Target: an interlayer binding energy of 0.38 J/m², within 0.03 J/m². Candidates: 11 sheets that contain tellurium. Method: PET-OMAD-S+D3(BJ) in UPET, one candidate at a time.

The table lists the layer spacing of each candidate from earlier calculations.

| candidate | form | layer spacing (Å) |
|---|---|---|
| WTeS | turned 180°, S over a hollow | 6.23 |
| Sb2TeSe2 | parallel, Se over Se | 10.34 |
| GaInTe2 | parallel, Te over a hollow | 8.24 |
| BiSbTe3 | parallel, Te over Te | 10.96 |
| BiSbTe2S | parallel, Te over Sb | 9.69 |
| InTe | parallel, Te over In | 8.43 |
| Y2Te2Se | parallel, Te over Y | 9.84 |
| GaInTeSe | parallel, Se over a hollow | 8.05 |
| InBiTe2Se | parallel, Te over Se | 9.41 |
| MoTeS | parallel, S over a hollow | 6.21 |
| ScBiTeSe2 | parallel, Te over Sc | 9.59 |

Earlier results for sheets that contain tellurium show that those with a larger layer spacing mostly have a lower interlayer binding energy. This guides the choice. First candidate: GaInTeSe. Result: 0.50 J/m². The result is above the target. Next is InTe, whose layer spacing is larger, at 8.43 Å. It gives 0.50 J/m². Above the target, so we move to a larger layer spacing. InBiTe2Se has 9.41 Å and gives 0.71 J/m². The result for InBiTe2Se moved away from the target, against the rule of thumb. So layer spacing is not all that counts. The search goes on. For BiSbTe3, chosen for its larger layer spacing of 10.96 Å after a result that was too high, the calculation gives 0.39 J/m². With 0.39 J/m², BiSbTe3 meets the target of 0.38 J/m². The search used four runs.